## A search among crystals of three elements for a chosen band gap

Among 10 crystals of three elements, one was sought whose band gap came to 3.3 eV, to within 0.2 eV. The candidates were calculated one by one with B3LYP, using VASP. The calculations started from structures that had already been relaxed with PBE. Before the search, the mean atomic mass of every candidate was available. These values are listed in the table that follows.

```
candidate  structure  mean atomic mass (u)
MgZrO3          C2/m                    33
NaAg4Cl5        C2/m                    63
HgCdTe2        P-4m2                   142
Zn2TeSe          R3m                    84
LuScO3          P3m1                    54
TiSn3O8        I-42m                    44
HfSn3S8         R-3m                    66
LaScO3          P3m1                    46
Y2ZrO5          Cmcm                    44
TiGeO4          Cmmm                    31
```

Among crystals of three elements, a higher mean atomic mass had mostly gone with a smaller band gap in earlier results. The choice of candidates followed this trend.

Starting with MgZrO3, the calculation gave 6.0 eV. The result exceeded the target, and a candidate with a higher mean atomic mass was chosen, HfSn3S8 at 66 u. This gave 1.9 eV. By a linear estimate through the last two results, the target lay at a mean atomic mass of about 55 u. Of those not yet calculated, LuScO3, at 54 u, came closest. It gave 5.6 eV. A straight line through the two most recent results met the target at a mean atomic mass of about 61 u. Since NaAg4Cl5 came nearest with 63 u, it was taken next and gave 3.2 eV. The crystal examined last was accordingly the one being looked for.